Target: a uniaxial stress of 0.7 GPa for Zr2Te2SeS (P3m1), within 0.1 GPa, to be reached by adjusting the strain along [1-100] under uniaxial stress. Runs use PBE+D3(BJ) in VASP. The settings open to us are limited to -2, -1, +1 and +2 %.

First run at -1 % gives -0.7 GPa. More stretching needs more tensile stress. With the current value too low, that points to +2 %, which gives 1.6 GPa. By a straight line through the last two points, the target lies at about +0.8 %. The run at +1 %, the closest setting available, gives 0.8 GPa. The search ends with this run, as the result lies within the tolerance.